We want the pressure at which the density of SiGe2Sn (P3m1) comes to 5.179 g/cm³, give or take 0.020 g/cm³, and we are finding it with MACE-MPA-0 in MACE. Only 0, 1.5, 3 and 6 GPa are open to us as settings for the runs.

First up is the run at 0 GPa, which gives 4.775 g/cm³. Our current value is too low, and pressure raises the density. That tells us which side to search, so the next setting was 3 GPa, giving 4.999 g/cm³.

Following a straight line through the last two runs, the target should be near 5.4 GPa. At 6 GPa, the nearest setting available, we get 5.188 g/cm³. This is close enough to the target of 5.179 g/cm³, and we stop after three runs.